# Finding a target density among crystals of space group I4/m

Goal: a density of 4.5 g/cm³, within 0.2 g/cm³. Candidates: 11 crystals of space group I4/m. Method: SevenNet-0 in SevenNet, one candidate per run. For every candidate, we already know the mean atomic mass:

| candidate | mean atomic mass (u) |
|---|---|
| ZrRuPb2O6 | 70.27 |
| Sr2ZrSnO6 | 48.12 |
| YAl4N5 | 26.69 |
| Sr2ZrNbO6 | 45.54 |
| Sr2ZrRuO6 | 46.35 |
| HfTiPb2O6 | 73.68 |
| Sr2TiSnO6 | 43.78 |
| Sr2ZrHfO6 | 54.09 |
| Sr2HfSnO6 | 56.84 |
| RuSnPb2O6 | 73.02 |
| TaAg4 | 122.49 |

Earlier results for crystals of space group I4/m give a useful rule. A higher mean atomic mass mostly comes with a higher density. So the mean atomic mass guides the choice.

1. We calculate Sr2ZrHfO6 first. It gives 6.3 g/cm³.
2. This is too high. So the next crystal should have a lower mean atomic mass. We take YAl4N5, with mean atomic mass 26.69 u. It gives 4.5 g/cm³.

This crystal meets the target of 4.5 g/cm³. The search ends after two runs.